Matching a wanted mean nearest-neighbour distance within crystals of space group P3m1

Target: a mean nearest-neighbour distance of 2.42 Å within 0.01 Å, among 10 crystals of space group P3m1. Each candidate is calculated in turn with PBE+D3(BJ) in VASP.

Already known for all candidates is the mean atomic mass:

| candidate | mean atomic mass (u) |
|---|---|
| W3SnSeS7 | 81 |
| Ti4TeSe6S | 69 |
| VW3Se7S | 99 |
| NbWMo2Se8 | 92 |
| Hf2Te3Se | 136 |
| Pt2Re2SeS7 | 89 |
| SnPI | 92 |
| TaSbBr | 128 |
| WMo3Se5S3 | 80 |
| Ti3MoSeS7 | 45 |

For crystals of space group P3m1, earlier results link a higher mean atomic mass mostly to a larger mean nearest-neighbour distance. The search uses this to choose candidates.

SnPI comes first and gives 2.78 Å.

The result is too high, so Ti3MoSeS7 follows, with a lower mean atomic mass of 45 u. It yields 2.43 Å.

This crystal meets the target 2.42 Å within the tolerance and ends the search after two runs.